Adjustment of biaxial strain in the (110) plane to reach the required volume per atom of Cs2LiYCl6 (Fm-3m)

At which biaxial strain in the (110) plane does the volume per atom of Cs2LiYCl6 (Fm-3m) come to 30.6 Å³, within 0.1 Å³? Calculations with MACE-MPA-0 in MACE 0.3.16 answer this. Calculations can be carried out for -1, -0.5, 0, +0.5 and +1 % only, and at no other setting.

At 0 %, the first result is 30.2 Å³.

Stretching a crystal usually gives it more volume. With the value too low, this points to +0.5 % as the next setting. Result: 30.4 Å³.

By a linear estimate, the target lies at about +1.00 %. Running at the nearest available setting, +1 %, gives 30.6 Å³.

This satisfies the tolerance, so no further runs are needed. Total: three runs.